Sr2NF (Fd-3m): thickness of a film with (001) faces required for a given band gap

The thickness of a film with (001) faces at which the band gap of Sr2NF (Fd-3m) equals 1.71 eV, to within 0.02 eV, is found by calculations in the unnamed code with HSE06. Runs can be carried out at 5.3, 7.9, 10.6 and 13.2 Å and at no other setting.

At 10.6 Å, the first run yields 1.64 eV. Too low, direction unknown. Second run at 7.9 Å: 1.58 eV. Moving away from the target. Reversing to 13.2 Å yields 1.70 eV. The tolerance is met, so no further run is needed.